Among 12 crystals that contain indium, one with a minimum direct gap of 1.8 eV, within 0.1 eV, is sought. Calculations use mBJ in VASP, one candidate per run. Structures: relaxed in advance with r2SCAN, not with the method used for these values. The table below gives the mean atomic mass of every candidate, which is known beforehand.

| candidate | mean atomic mass (u) |
|---|---|
| In2Cd3SnO8 (Cm) | 58 |
| TaNbIn2O8 (P2) | 53 |
| Ga2In3Sb5 (Cm) | 109 |
| ScInCd2O5 (P6_3/mmc) | 52 |
| ScAlIn2N4 (Cm) | 45 |
| ZrIn2SnO6 (R32) | 54 |
| GaInCu2O4 (C2/m) | 47 |
| Y3In4N7 (C2/m) | 59 |
| InAgTeS (I2_12_12_1) | 96 |
| InO (I4/mmm) | 65 |
| NbInPb2O6 (P4/mmm) | 72 |
| GaInS2 (I222) | 62 |

Earlier results for crystals that contain indium show that a higher mean atomic mass mostly goes with a smaller minimum direct gap. This guides the choice among crystals that contain indium.

1. The first candidate is Y3In4N7, with a minimum direct gap of 2.3 eV.
2. To bring the value down, a crystal with a higher mean atomic mass is taken: InO, at 65 u. Its result is 1.9 eV.

The target of 1.8 eV is met by this crystal, and the search stops here.